# Finding the pressure that gives Cr2FeRuN (P4/mmm) the wanted mean nearest-neighbour distance

For Cr2FeRuN (P4/mmm), I look for the pressure that brings the mean nearest-neighbour distance to 2.034 Å, with a tolerance of 0.001 Å. Each run is a PBE calculation in SIESTA. The settings at which I am able to carry out runs are 0, 1.5, 3 and 4.5 GPa.

A run at 0 GPa comes first, and it yields 2.037 Å. My result is too high at this point. Since pressure usually brings the atoms closer together, the next setting should be 3 GPa. It gives 2.030 Å. Fitting a straight line through the two latest runs, I estimate 1.3 GPa. At 1.5 GPa, the closest setting available, the value is 2.034 Å. At 1.5 GPa the value is 2.034 Å, which meets the target of 2.034 Å. This took three runs.